**Screening crystals that contain phosphorus for a given mean nearest-neighbour distance**

I went looking among 12 crystals that contain phosphorus for one with a mean nearest-neighbour distance of 2.339 Å (tolerance 0.030 Å), running Quantum ESPRESSO 7.5 with LDA on one candidate after another. The mean atomic mass is already known for every candidate, and I list it below.

```
candidate,mean atomic mass (u)
GaP (P4_2/mnm),50
YP6 (Pm-3m),39
BaCdPF (P4/nmm),75
B2PN (P3m1),17
Al4AsP3 (Pm-3m),34
Al3PN2 (P3m1),23
GaIn2AsP2 (P3m1),73
In4SbAs2P (R3m),95
Al3InP4 (P-4m2),40
SnP (zinc blende),75
MoP (rock salt),63
CaZn2P2 (P-3m1),47
```

The choice was guided by earlier results on crystals that contain phosphorus: those with a higher mean atomic mass mostly also have a larger mean nearest-neighbour distance.

1. I began with SnP and found a mean nearest-neighbour distance of 2.626 Å.
2. That was too high. I tried GaP next, with a mean atomic mass of 50 u, which is lower, and found 2.317 Å.

That makes this the crystal I was after, matching 2.339 Å closely enough.